At which biaxial strain in the (010) plane does the band gap of Si3Ge3N8 (C2) reach 2.63 eV, within 0.02 eV? Calculations with PBE in GPAW answer this. The available runs use -1.2, 0, +1.2 and +2.4 %, and nothing lies in between.

A first run at 0 % returns 2.77 eV. This is too high, and a single run does not show which way to go. A second run at +1.2 % gives 2.64 eV. The search ends here, since the result matches 2.63 eV within the tolerance.